# Locating the share of Ge replaced by Si at which SrGaGeH (P3m1) reaches the wanted volume per atom

Task for SrGaGeH (P3m1): tune the share of Ge replaced by Si until the volume per atom hits 18.275 Å³, within 0.030 Å³. All runs use PBEsol in VASP. We can run the calculations only at 0, 33.3, 66.7 and 100 %.

We begin with 0 %, which yields 18.588 Å³. The first run sits at an end of the available settings and comes out too high. That leaves settings on one side only. Next is 33.3 %, which gives 18.422 Å³. Drawing a straight line through the last two points puts the target near 63 %. At 66.7 %, the nearest option, we obtain 18.256 Å³. The value is close enough to 18.275 Å³, so the search closes after three runs.